This search looked for the biaxial strain in the (001) plane that brought the volume per atom of ZrNbVN3 (Imm2) to 10.18 Å³, within 0.01 Å³, using PBEsol calculations in Quantum ESPRESSO 7.5. No runs were possible at settings other than -2.4, -1.6, -0.8 and 0 %.

The first calculation was done at 0 % and gave 10.35 Å³. The value so far was too high. Since stretching a crystal usually gives it more volume, the next run used -1.6 %, which gave 10.18 Å³. This met the target within the tolerance. In all, two runs were made.